**Searching crystals of three elements for a wanted effective hole mass**

The task is to pick, from 13 crystals of three elements, one with an effective hole mass of 0.61 mₑ, allowing 0.04 mₑ either way. The effective hole mass of each candidate is calculated with r2SCAN in VASP 6.6.1, one at a time.

For each candidate, the minimum direct gap is known from previous calculations. These values are collected here.

| candidate | structure | minimum direct gap (eV) |
|---|---|---|
| Rb2PtCl6 | Fm-3m | 2.12 |
| SrPbO3 | I4/mcm | 0.38 |
| ScPdP | half-Heusler | 1.23 |
| B3As2N | Imm2 | 0.92 |
| AlInAs2 | R3m | 1.06 |
| TaRuBi | half-Heusler | 1.12 |
| Zn4Te3Se | P-4m2 | 1.61 |
| Sc5AlN6 | R32 | 2.08 |
| Si5Ge6Sn | Pm | 0.54 |
| ZnSn3S4 | P3m1 | 1.59 |
| SrHfO3 | P4/mbm | 4.51 |
| LiInC | P6_3/mmc | 0.35 |
| Zn6Te5S | P31m | 1.60 |

Earlier results for crystals of three elements show that those with a larger minimum direct gap mostly have a larger effective hole mass. We used this to guide our choice of candidates.

The first candidate is Rb2PtCl6, and its effective hole mass comes out as 2.76 mₑ. That lies above the target, so we move to SrPbO3, which has a smaller minimum direct gap of 0.38 eV. The calculation gives 0.60 mₑ. This is the crystal we were looking for, so the search ends here after two runs.